# Finding a match for a given maximum zone-centre phonon frequency without LO shift in crystals of four elements

There are 9 crystals of four elements. We need one with a maximum zone-centre phonon frequency without LO shift of 312.9 cm⁻¹ within 20.0 cm⁻¹. Each candidate is run separately with PET-OMAD-S+D3(BJ) in UPET. From earlier calculations, the volume per atom of every candidate is known. It is listed below.

| candidate | volume per atom (Å³) |
|---|---|
| AlIn4Sb3P2 (R3m) | 28.56 |
| MgZn5Te3S3 (P3m1) | 23.26 |
| Y2Sc4GaN7 (I4mm) | 11.69 |
| AlGa2As2P (P3m1) | 21.27 |
| ScAl2GaN4 (R-3m) | 9.09 |
| TiSiGeN4 (Pm) | 11.83 |
| ZnCd3HgTe5 (Cm) | 31.73 |
| NaVSeS (P-6m2) | 16.38 |
| AlBAsN (R3m) | 12.09 |

For crystals of four elements, earlier results show a trend: those with a larger volume per atom mostly have a lower maximum zone-centre phonon frequency without LO shift. The search uses this. We start with MgZn5Te3S3. Result: 374.2 cm⁻¹. Too high, so we look for a larger volume per atom. AlIn4Sb3P2 has 28.56 Å³. It gives 341.7 cm⁻¹. Above target. Next candidate: ZnCd3HgTe5, whose volume per atom is larger at 31.73 Å³. Result: 189.4 cm⁻¹. Search closed. Based on the results so far and the search rule, the target crystal should have a volume per atom between 28.56 Å³ and 31.73 Å³. No untried candidate falls in that range. The closest result was that of AlIn4Sb3P2, at 341.7 cm⁻¹.